## Screening crystals of two elements for a specified mean nearest-neighbour distance

The question considered is which of 15 crystals of two elements reaches a mean nearest-neighbour distance of 1.957 Å, with a tolerance of 0.040 Å. The mean nearest-neighbour distance is computed candidate by candidate, with PET-OMat-S+D3(BJ) in UPET. For every candidate, the mean atomic mass is available in advance, as shown here.

```
candidate           mean atomic mass (u)
MgSe (wurtzite)                    51.64
BiI3 (P-3)                        147.42
Sn3N4 (P31c)                       58.88
Fe2Si3 (P-4c2)                     39.19
NbF5 (I4/m)                        31.32
NaCl (zinc blende)                 29.22
InF3 (P-3m1)                       42.95
SiC (wurtzite)                     20.05
Si3N4 (Fd-3m)                      20.04
LiO (P6_3/mmc)                     11.47
YCl3 (P6_3/m)                      48.81
PF5 (I4/m)                         20.99
TiO2 (P4_2/mnm)                    26.62
LiBr (rock salt)                   43.42
SnO2 (rutile)                      50.24
```

In earlier results for crystals of two elements, the mean nearest-neighbour distance was mostly larger when the mean atomic mass was higher. This tendency is used to select among the candidates.

1. Calculated first, YCl3 has a mean nearest-neighbour distance of 2.775 Å.
2. To bring the result down, a crystal with a lower mean atomic mass is chosen, namely Si3N4 at 20.04 u, and it yields 1.803 Å.
3. On a straight line through the last two points, the target corresponds to a mean atomic mass of approximately 24.60 u. The nearest remaining crystal, TiO2 (26.62 u), gives 1.955 Å.

This value lies within the tolerance, which identifies the crystal sought. The search stops after three runs.